RbLiTa2O6 (Pmm2): finding the strain along [100] under uniaxial stress that gives the wanted density

Question: at which strain along [100] under uniaxial stress does the density of RbLiTa2O6 (Pmm2) reach 7.14 g/cm³, within 0.01 g/cm³? Calculations with PET-OMAD-S in UPET are used to find out. The available settings are -1, 0, +1 and +2 %, and no others can be run.

Starting at 0 %, the calculation gives 7.18 g/cm³. So far the value is too high. Known from physics: stretching a crystal usually lowers its density. Next run uses +1 % and gives 7.14 g/cm³. Close enough to 7.14 g/cm³. Stopped after two runs.